Which of 16 crystals of space group P3m1 has an effective hole mass of 0.45 mₑ, within 0.03 mₑ? We calculate the effective hole mass one candidate at a time with PBEsol in VASP. The table below lists the band gap for each candidate, taken from earlier calculations.

| candidate | band gap (eV) |
|---|---|
| Mg3Pb3SeS5 | 0.5 |
| Y4AlGaAs6 | 0.5 |
| ZnSnSeS | 0.7 |
| AlGaBN3 | 2.7 |
| Zn2Cd4Se5S | 0.6 |
| Al3BAs2P2 | 0.6 |
| Y2AsN | 1.1 |
| MgPbTeSe | 0.9 |
| MgZn3S4 | 2.3 |
| Zn4SeS3 | 1.6 |
| Cd2PbSe3 | 0.8 |
| MgBeSe2 | 2.6 |
| Sn5PbC6 | 0.4 |
| YAl3In2N6 | 1.1 |
| Zn6BeHgS8 | 1.2 |
| ScGaAs2 | 0.8 |

To pick the next candidate, it helps that in earlier results for crystals of space group P3m1, those with a larger band gap mostly had a larger effective hole mass.

1. To start, we calculate Zn6BeHgS8 and get 0.74 mₑ.
2. Being too high, this points towards a smaller band gap. The candidate Mg3Pb3SeS5, with a band gap of 0.5 eV, gives 0.30 mₑ.
3. Drawing a straight line through the last two points, the target should sit at a band gap near 0.7 eV. The closest remaining candidate is ZnSnSeS at 0.7 eV, which gives 0.30 mₑ.
4. Too low a value calls for a larger band gap. The candidate Y2AsN, with 1.1 eV, is calculated next and gives 1.30 mₑ.
5. The value lies above the target, and ScGaAs2, whose band gap of 0.8 eV is smaller, is tried next. The result is 0.19 mₑ.
6. From a straight line through the last two results, the target lies at a band gap of about 0.9 eV. The best match left is MgPbTeSe, with 0.9 eV, and it gives 0.45 mₑ.

This is the crystal we were looking for, so the search stops here.